# Mean nearest-neighbour distance among crystals with the zinc-blende structure

To find which of 11 crystals with the zinc-blende structure came to a mean nearest-neighbour distance of 2.606 Å, within 0.030 Å, candidates were calculated singly in VASP with BEEF-vdW. Each candidate's mean atomic mass had been known before the search and is given here.

```
candidate  mean atomic mass (u)
TaGe                        127
InP                          73
CoN                          36
BeTe                         68
GaN                          42
SiGe                         50
GaAs                         72
NiN                          36
InAs                         95
GaP                          50
CaTe                         84
```

Among crystals with the zinc-blende structure, a higher mean atomic mass had mostly gone with a larger mean nearest-neighbour distance in earlier results. The choice was guided by this.

The first candidate was GaN, whose mean nearest-neighbour distance came out as 1.976 Å.

To raise the value, CaTe was calculated next, its mean atomic mass being 84 u and thus higher. The result was 3.096 Å.

From the last two results, a straight line gave a mean atomic mass of about 66 u for the target. BeTe, at 68 u, was the nearest remaining crystal and gave 2.463 Å.

Taking a linear estimate through the two latest results, the target corresponded to a mean atomic mass of about 72 u. GaAs came nearest with 72 u and gave 2.502 Å.

The value lay below the target, so InP, with a higher mean atomic mass (73 u), followed. It gave 2.590 Å.

The search ended here, since this was the crystal that had been sought.